### Setting the minimum direct gap of Y2Si2O7 (P2_1/m) through adjustment of the strain along [100] under uniaxial stress

Using CP2K 2026.2 with PBE, a series of runs is made to locate the strain along [100] under uniaxial stress at which the minimum direct gap of Y2Si2O7 (P2_1/m) matches 5.550 eV to within 0.005 eV. The crystal structures were relaxed beforehand with PBEsol, a different method from the one used for the values here. It should be borne in mind that the workflow permits runs at -2, -1, 0, +1 and +2 % alone.

The search begins at 0 %, where the value is 5.575 eV. That is too high, but which way to go is not yet known from one run. A trial at -2 % gives 5.607 eV. The last two points, joined by a straight line, meet the target at around +1.6 %. Taking the nearest available setting, +2 %, the result is 5.511 eV.

With the results at 0 % and +2 % on either side of the target, +1 % is chosen as a point in between, giving 5.552 eV. With this the target of 5.550 eV is met to within tolerance, and no further runs are needed. Interpolation between the results puts the setting for exactly 5.550 eV at approximately +1.05 %.

The table below gives each of the runs described above, in the order in which they were completed.

```
strain (%)  minimum direct gap (eV)
0                             5.575
-2                            5.607
2                             5.511
1                             5.552
```